## Ba4BiSb (I4mm): adjusting share of Ba replaced by Sr to obtain a required lattice parameter a

This brief records a search for the share of Ba replaced by Sr that brings the lattice parameter a of Ba4BiSb (I4mm) to 5.1870 Å, to within 0.0030 Å, using PBEsol as implemented in VASP 6.6.1. The runs were restricted to 0, 25, 50, 75 and 100 %, and no other settings can be evaluated.

The first run, at 100 %, gives 5.0059 Å. An extreme setting was used for the first run, and the resulting value fell short of the target. The remaining settings all lie on one side of it. Of these, 75 % came next and gave 5.0370 Å. Moving further in the same direction, the next run is made at 50 %, with the result 5.1220 Å. A straight line through the last two runs reaches the target at about 31 %. The nearest available setting, 25 %, gives 5.1883 Å. This lies within the tolerance, and the search ends here.